**Tuning the shortest interatomic distance of GaSb (zinc blende) by isotropic strain**

At which isotropic strain does GaSb (zinc blende) reach a shortest interatomic distance of 2.724 Å, within 0.004 Å? We answer this with PBE calculations in the unnamed code. Only the settings -1.61, -1.59, 0 and +1.16 % are available for runs.

At 0 %, the first result is 2.691 Å.
Next comes +1.16 %, chosen because stretching the lattice lengthens the bonds and the value so far is too low. This run gives 2.722 Å.
That is close enough to the target of 2.724 Å, and the search stops here.